Which of the crystals of the NiAs type has the wanted Fermi velocity

The target was a Fermi velocity of 6.4 ×10⁵ m/s, within 0.2 ×10⁵ m/s. The candidates were 12 crystals of the NiAs type. I calculated one at a time, with LDA in FLEUR. Before these runs, the structures were relaxed with a different method, PBEsol.

For guidance I used the mean atomic mass, which is known for all of them:

```
candidate  mean atomic mass (u)
NbN                          53
GeTe                        100
LiAu                        102
MoS                          64
CoSi                         44
CoTe                         93
MnSi                         42
CrSe                         65
NbCu                         78
AuSn                        158
ZnPt                        130
VN                           32
```

For crystals of the NiAs type, earlier results show a clear trend. A higher mean atomic mass usually means a higher Fermi velocity. So I picked candidates with that in mind.

I started with AuSn, which gave 11.5 ×10⁵ m/s. That is too high, so I picked a crystal with a lower mean atomic mass: CoTe, at 93 u. It gave 3.9 ×10⁵ m/s. Drawing a straight line through the last two points gives a mean atomic mass of roughly 114 u. LiAu, at 102 u, is the nearest one left. It gave 8.2 ×10⁵ m/s. The last two results, on a straight line, call for a mean atomic mass near 98 u. Among the remaining crystals, GeTe is closest with 100 u. Its result was 6.5 ×10⁵ m/s. This one fits, so I stopped here.